Our target is a mean nearest-neighbour distance of 2.57 Å, within 0.03 Å, among 9 crystals of space group I-42m. The mean nearest-neighbour distance is calculated one crystal at a time with MACE-MPA-0 in MACE 0.3.16. We start from the known mean atomic mass of each candidate:

```
candidate   mean atomic mass (u)
BaLi2GeSe4                  67.5
CaLi2SiO4                   18.3
CaHfAl2O6                   36.9
In4As3P                     89.4
SrCaPb2S6                   73.4
CdCu2GeTe4                 102.8
Mn2GaAgTe4                  99.7
AlGaCu2S4                   44.0
CdCu2SiTe4                  97.2
```

Earlier results give a guide for crystals of space group I-42m: when the mean atomic mass is higher, the mean nearest-neighbour distance is mostly larger as well.

1. Starting with CdCu2GeTe4, we get 2.65 Å.
2. Too high, so we move to a lower mean atomic mass and try Mn2GaAgTe4 (99.7 u), which gives 2.73 Å.
3. This goes against the rule of thumb: Mn2GaAgTe4 takes us further from the target. The mean atomic mass is only part of the story, so we keep looking. Since the result is above the target, we pick SrCaPb2S6, with a lower mean atomic mass of 73.4 u. Result: 2.58 Å.

So this is the crystal we wanted, and the search ends here.